Calculations with HSE06, run in VASP, are used to find the biaxial strain in the (001) plane that gives K2TiHgTe4 (I-42m) a band gap of 1.873 eV within 0.010 eV. Before these calculations, the structures were relaxed with PBE, which is not the method used here. Calculations are possible at -4.5, -3, -1.5 and 0 % and at no other settings.

Starting at −1.5 %, the result is 1.955 eV.

Since the result lies above the target and the direction is not yet known, a second run is made at 0 %, giving 2.031 eV.

A linear estimate through the two latest runs gives about −3.1 %. The run at the nearest setting, −3 %, yields 1.870 eV.

The target is 1.873 eV, and this result falls within the tolerance. The search ends after three runs.